The target was a Debye temperature of 690 K, within 20 K. The candidates were 11 crystals that contain gallium. I calculated one at a time, with LDA in VASP. The table lists the mean atomic mass of each candidate. These values were known beforehand.

| candidate | structure | mean atomic mass (u) |
|---|---|---|
| Ga4SbAs3 | P-43m | 78.2 |
| AlGa2N3 | P3m1 | 34.7 |
| YScGa2N4 | P2/m | 41.2 |
| AlGaIn2Sb3As | Pmm2 | 95.8 |
| ScGa2N3 | P3m1 | 37.7 |
| AlGaIn2N4 | Pm | 47.8 |
| YSc2GaN4 | P4/mmm | 38.1 |
| Sc2AlGaO6 | P-6m2 | 28.3 |
| Al3Ga2As5 | R3m | 59.5 |
| Ga4Sb2AsP | I-4 | 78.5 |
| GaPt3 | Cu3Au type | 163.7 |

Earlier results for crystals that contain gallium show that those with a higher mean atomic mass mostly have a lower Debye temperature. I used that to pick the next candidate.

I started with GaPt3, which gave 313 K. The result was below the target. So I went to a lower mean atomic mass and chose Ga4Sb2AsP (78.5 u). That gave 315 K. The value was too low, so the next candidate needed a lower mean atomic mass. Sc2AlGaO6 has 28.3 u. Its result was 715 K. A straight line through the last two results puts the target at a mean atomic mass of about 31.4 u. Of those left, AlGa2N3 comes nearest, at 34.7 u. It gave 695 K. This one fits, so I stopped here.